The question considered here is at which biaxial strain in the (10-10) plane the volume per atom of Ga2SbAs (R3m) reaches 26.4 Å³, to within 0.1 Å³. It is answered by calculations with MACE-MPA-0 in MACE 0.3.16. It should be understood that results can be obtained solely at -1, 0, +1 and +2 %.

The initial run is made at 0 %. It gives 26.8 Å³.

The next run uses −1 % and gives 26.4 Å³. This setting was chosen because the value so far was too high, and stretching a crystal usually gives it more volume. The result is thus close enough to the target, and the search is complete after two runs.